This section determines the share of Cd replaced by Hg at which CdSbS2Cl (Pnma) has a lattice parameter b of 4.011 Å, to within 0.006 Å, using PBE calculations in VASP. I could run the calculations only at the following settings: 0, 25, 50, 75 and 100 %.

A first run at 25 % resulted in 3.994 Å. The value was too low. Since one run alone does not indicate the direction, a second run followed at 0 %, giving 3.958 Å. Moving in that direction increased the distance from the target, so the next setting was 75 %, on the other side. It gave 4.055 Å. From a straight line through the previous two runs, I estimated about 41 %. The nearest setting available was 50 %, where the value came out as 4.010 Å. The result meets the target of 4.011 Å within the tolerance, which ended the search after four runs.